**Finding the pressure that gives TiCu (P4/nmm) its wanted change in volume per atom**

At which pressure does the change in volume per atom of TiCu (P4/nmm) reach -6.2 %, within 0.2 %? Calculations with EAM in LAMMPS 22 Jul 2025 answer this. The available runs use 2, 4, 6 and 8 GPa, and nothing lies in between.

We start at 2 GPa and obtain -1.8 %. The search starts at the end of the available range, but the value there is too high. As a result, every remaining candidate lies on one side, and 4 GPa comes next. It yields -3.4 %. A straight line through the last two runs reaches the target at about 7.5 GPa. The nearest available setting is 8 GPa, and it gives -6.3 %. This lies within the tolerance, so the search stops after three runs.